# Matching a set density within a group of crystals of space group Fmmm

Task: find which of 8 crystals of space group Fmmm has a density of 17.2 g/cm³ within 0.4 g/cm³, calculating the density with PBE in SIESTA 5.4.2 for one candidate at a time. Each candidate's mean atomic mass is known beforehand and given below.

```
candidate,mean atomic mass (u)
AlCuRh,64.5
WMo2,125.2
NbW2Si6,69.9
TiMo2,79.9
Fe2Co,56.9
TaW2,182.9
AgW4,168.6
NbW2,153.5
```

For crystals of space group Fmmm, earlier results link a higher mean atomic mass mostly to a higher density. The next candidate is picked accordingly.

1. First: NbW2Si6, giving 8.2 g/cm³.
2. Too low. Next is AgW4, whose mean atomic mass is higher (168.6 u). Result: 17.0 g/cm³.

So this crystal is the one sought.